For CdHgS2 (Cm), the volume per atom depends on the strain along [100] under uniaxial stress. The aim is to find the setting that gives 25.41 Å³ within a tolerance of 0.01 Å³, and AM05 calculations in SIESTA are used for this. Only a limited set of settings is available for the calculations, namely -1, -0.5, 0, +0.5 and +1 %.

A starting value of 25.48 Å³ is obtained at 0 %.

The next setting is fixed by the observation that stretching a crystal usually gives it more volume. As the present value is too high, the run is made at −0.5 %. It gives 25.45 Å³.

A straight-line estimate from the last two runs gives approximately −1.17 %. The nearest possible setting, −1 %, is taken, and a value of 25.41 Å³ results.

The result agrees with the target within the tolerance, so the search is stopped after three runs.